Finding the strain along [110] under uniaxial stress that gives WO3 (P-42_1m) a chosen band gap

I tried to determine the strain along [110] under uniaxial stress at which WO3 (P-42_1m) reaches a band gap of 1.66 eV, allowing a deviation of 0.01 eV. All runs were done with r2SCAN+SOC in the unnamed code. Before these calculations, I had relaxed the crystal structures with r2SCAN. The settings available to me were 0, +0.5, +1 and +1.5 %, and no others.

I began with a run at +0.5 %, which gave 1.60 eV. With the value too low and only one point so far, I needed a second run to see the trend. At 0 % I got 1.56 eV.

Since the value moved away from the target, I turned around and tried +1.5 %, which gave 1.72 eV. From a linear estimate based on the last two runs, the target should be at about +0.94 %. I ran the closest available setting, +1 %, and got 1.66 eV. The result is within the tolerance, which ended the search after four runs.